Using SevenNet-l3i5 in SevenNet, calculate the Debye temperature of 10 crystals of space group P-6m2 one by one until one comes to 185.53 K within 8.00 K.

From previous calculations, the mean nearest-neighbour distance of each candidate is as follows.

```
candidate   mean nearest-neighbour distance (Å)
AgAu2Pd                                    2.88
Co3Cu5                                     2.30
In2CdSnO6                                  2.10
Co12PdIr3                                  2.50
Ni2Pd                                      2.53
Sr2Sc2As2C                                 2.67
LuY2ScO6                                   2.15
Ti2Ta3NbN6                                 2.18
AlCo6Mo                                    2.49
Co6NiPt                                    2.50
```

Within crystals of space group P-6m2, earlier results suggest that a larger mean nearest-neighbour distance mostly means a lower Debye temperature. Candidates picked with that in mind.

Began with LuY2ScO6 and got 459.59 K. The value is too high, so the next pick has a larger mean nearest-neighbour distance. AgAu2Pd, with 2.88 Å, gives 184.05 K. This crystal meets the target of 185.53 K. Search ended after two runs.